# Dependence of the transverse strain of Al2SbAs (P-4m2) on the strain along [110] under uniaxial stress

The question is at which strain along [110] under uniaxial stress the transverse strain of Al2SbAs (P-4m2) reaches -0.6 %, within 0.1 %. Calculations with PBEsol in GPAW provide the answer. Only the settings -2, -1, +1 and +2 % can be examined, as the runs are restricted to these values.

At -2 %, the initial run yields 0.7 %. Because a crystal that is stretched in one direction usually shrinks across it, a result that is too high points to the side of the range where -1 % lies, and the run at that setting gave 0.3 %.

From the last two runs, a linear estimate puts the target at roughly +1.2 %. The closest setting that can be used is +1 %, where the value is -0.3 %. A straight line through the last two results reaches the target at about +2.0 %. The nearest available setting is +2 %, which gives -0.6 %. The result of -0.6 % at +2 % lies within the tolerance, and the search ends after four runs.